We determine the pressure at which the band gap of Al4SbAsP2 (Pmm2) reaches 0.950 eV within 0.010 eV, using HSE06@PBE calculations in GPAW 26.7.0. All structures had been relaxed with PBE prior to these calculations. Calculations are available only at the following settings: 0, 1.5, 3 and 6 GPa.

The search starts at 0 GPa, giving 1.185 eV.
With the first result, obtained at the end of the range, exceeding the target, the remaining candidates all lie on one side. 1.5 GPa follows and yields 1.120 eV.
The linear estimate is 5.4 GPa. The nearest setting, 6 GPa, is calculated next and gives 0.947 eV.
This agrees with the target within the tolerance. The search ends after three runs.